Control of the volume per atom of AlN (rock salt) by share of Al replaced by Ga

We determine, with MS2 in GPAW 26.7.0, the share of Al replaced by Ga at which AlN (rock salt) attains a volume per atom of 9.497 Å³ to within 0.060 Å³. The accessible settings are restricted to 0, 25, 50, 75 and 100 %.

At 50 %, the result is 8.964 Å³. The result lies below the target. To find the direction, we calculate at 25 % and obtain 8.640 Å³.

Linear estimation puts the target at about 91 %. The nearest setting available is 100 %, giving 9.518 Å³. This is within tolerance, and the search ends.

The table below lists every run in chronological order.

```
share replaced (%)	volume per atom (Å³)
50	8.964
25	8.640
100	9.518
```